# Selection of crystals of two elements by band gap

This entry searches 11 crystals of two elements for a band gap of 1.8 eV, within 0.2 eV. Each candidate is calculated in turn with HSE06 in the unnamed code. Each candidate is listed below with its mean atomic mass, which is already known.

```
candidate    structure  mean atomic mass (u)
ZrCl2              R3m                  54.0
Al4C3             R-3m                  20.6
SiO2            P3_121                  20.0
MgS        zinc blende                  28.2
GaAs       zinc blende                  72.3
Sb2Te3     tetradymite                 125.3
RbBr         rock salt                  82.7
SnO             P4/nmm                  67.4
LiBr         CsCl type                  43.4
KCl        zinc blende                  37.3
NaBr         rock salt                  51.4
```

Earlier data on crystals of two elements link the mean atomic mass to the band gap. A higher mean atomic mass there mostly means a smaller band gap. This directs the search. The first run is for Al4C3. Its band gap is 2.2 eV. Above the target. The search turns to MgS, whose mean atomic mass is 28.2 u, a higher value. Its result is 4.5 eV. MgS did not behave as the rule of thumb expects. Its result went further from the target. So the mean atomic mass alone does not decide. A crystal with a higher mean atomic mass is required, as the last value is too high. SnO, whose mean atomic mass is 67.4 u, yields 0.7 eV. By a straight line through the last two results, the target lies at a mean atomic mass of about 56.1 u. Among those not yet calculated, ZrCl2 is closest, with 54.0 u. Its result is 1.7 eV. The crystal meets the target. No further candidates are needed.